## Identification of a crystal with a specified band gap among crystals that contain scandium

It is asked which of 11 crystals that contain scandium has a band gap of 0.809 eV, within 0.080 eV. The band gap is calculated with revPBE in FLEUR MaX-R8.1 for one candidate at a time. Relaxation of the crystal structures had been carried out with PBE before the present calculations were made. The mean atomic mass of each candidate is already known and is listed in the table below.

| candidate | structure | mean atomic mass (u) |
|---|---|---|
| ScNbO4 | P-4m2 | 33.6 |
| Sc3InN4 | Cmmm | 38.2 |
| Sc3InN4 | C2/m | 38.2 |
| ScHf3 | P6_3/mmc | 145.1 |
| Sc5AlN6 | C2/m | 28.0 |
| MgScAg2 | Heusler | 71.3 |
| ScAl2 | cubic Laves | 33.0 |
| Sc2AlBi3 | P-6m2 | 124.0 |
| ScGaN2 | P3m1 | 35.7 |
| ScAl2InO6 | R3 | 31.0 |
| ScCu | CsCl type | 54.3 |

Earlier results for crystals that contain scandium show that those with a higher mean atomic mass mostly have a smaller band gap. This is used to guide the choice of candidates. The search begins with ScGaN2, and its band gap is found to be 2.109 eV. A crystal with a higher mean atomic mass is needed because the last value is too high. The choice falls on MgScAg2 (mean atomic mass 71.3 u), which gives 0.000 eV. A straight line through the last two results places the target at a mean atomic mass of about 57.6 u. Of the candidates left, ScCu comes nearest, with 54.3 u, and it gives 0.000 eV. A crystal with a lower mean atomic mass is needed because the last value is too low. The choice falls on Sc3InN4 (Cmmm) (mean atomic mass 38.2 u), which gives 0.830 eV. The target of 0.809 eV is met within the tolerance, and the search among the crystals ends here.